**Screening crystals that contain indium for a specified density of states near the Fermi level**

The aim here is to identify, among 9 crystals that contain indium, a crystal whose density of states near the Fermi level equals 0.193 states/eV per atom within 0.010 states/eV per atom. Candidates are calculated one after another with PBE in Quantum ESPRESSO. Previous calculations supply the following values of the mean nearest-neighbour distance for the candidates.

```json
[
  {"candidate": "InCuAg2", "structure": "Pmm2", "mean nearest-neighbour distance (Å)": 2.8431},
  {"candidate": "InPb", "structure": "CsCl type", "mean nearest-neighbour distance (Å)": 3.3856},
  {"candidate": "InNi", "structure": "CsCl type", "mean nearest-neighbour distance (Å)": 2.7284},
  {"candidate": "ZrInCN", "structure": "P4/mmm", "mean nearest-neighbour distance (Å)": 2.3105},
  {"candidate": "InN", "structure": "WC type", "mean nearest-neighbour distance (Å)": 2.3934},
  {"candidate": "Li2InNi", "structure": "F-43m", "mean nearest-neighbour distance (Å)": 2.6908},
  {"candidate": "Hf2InS3", "structure": "P-3m1", "mean nearest-neighbour distance (Å)": 2.7228},
  {"candidate": "In2PN", "structure": "R3m", "mean nearest-neighbour distance (Å)": 2.2982},
  {"candidate": "InAuPd2", "structure": "P-3m1", "mean nearest-neighbour distance (Å)": 2.7744}
]
```

Previous results for crystals that contain indium indicate that the density of states near the Fermi level is mostly higher where the mean nearest-neighbour distance is larger. This relation informs the selection. InPb is calculated first and gives 0.512 states/eV per atom. Since the value exceeds the target, the next candidate should have a smaller mean nearest-neighbour distance. The choice falls on Li2InNi (2.6908 Å), which gives 0.478 states/eV per atom. To lower the result, the search moves to a smaller mean nearest-neighbour distance, selecting In2PN (2.2982 Å). The value obtained is 0.123 states/eV per atom. Drawing a straight line through the two most recent results, the target corresponds to a mean nearest-neighbour distance of approximately 2.3756 Å. The closest remaining candidate is InN, at 2.3934 Å, which gives 0.189 states/eV per atom. This identifies the crystal sought, and the search concludes after four runs.